For ZnGeP2 (P-4m2), the share of Ge replaced by Si giving a density of 3.4 g/cm³ within 0.1 g/cm³ is sought by calculation (HSE06, the unnamed code). Settings that can be run are limited to 0, 33.3, 66.7 and 100 %.

The first calculation, at 66.7 %, yields 3.6 g/cm³. Result too high, direction unknown from one point. Run at 33.3 % gives 3.9 g/cm³.

Straight-line estimate: 89 %. Next run at the nearest available setting, 100 %. Result 3.4 g/cm³. The target was 3.4 g/cm³, and this result is within tolerance. Done.

Runs, in chronological order:

| share replaced (%) | density (g/cm³) |
|---|---|
| 66.7 | 3.6 |
| 33.3 | 3.9 |
| 100 | 3.4 |